## Crystals that contain niobium with a prescribed formation energy

Among 14 crystals that contain niobium, we look for one with a formation energy of -0.59 eV/atom, to within 0.03 eV/atom. Candidates are calculated one after another with rev-vdW-DF2 in VASP 6.6.1.

The following table lists the mean atomic mass of the candidates, which is known beforehand.

```
candidate      structure  mean atomic mass (u)
NbSe2           P6_3/mmc                    84
NbReW2Se8           Pmm2                   107
NbFeTe4               Pm                   110
NbMoSeS3            P3m1                    61
NbWSe2S2              Pm                    83
NbMoTe4            P-6m2                   117
NbMo3Te8           P-6m2                   117
Nb3Co3Si2GeSn         Pm                    70
NbW3Se8             Pmm2                   106
NbMo3Te5Se3         P3m1                   105
NbMoTe2Se2         P-6m2                   100
NbReMo2S8           P3m1                    61
NbSnTe4            P-6m2                   120
ScNbPb2O6           Pmm2                    65
```

The choice is guided by earlier results for crystals that contain niobium: in these, a higher mean atomic mass mostly comes with a higher formation energy.

For NbMoSeS3, the first candidate, the calculated formation energy is -1.03 eV/atom. The last result is too low, so the next candidate has a higher mean atomic mass: NbSe2, with 84 u. It gives -0.88 eV/atom. Since the value is below the target, we move to a higher mean atomic mass and take NbMo3Te5Se3, whose mean atomic mass is 105 u. The result is -0.42 eV/atom. Linear estimate: mean atomic mass about 97 u. Nearest remaining candidate: NbMoTe2Se2, 100 u. Result: -0.57 eV/atom. The result is within the tolerance, so this is the crystal that was looked for.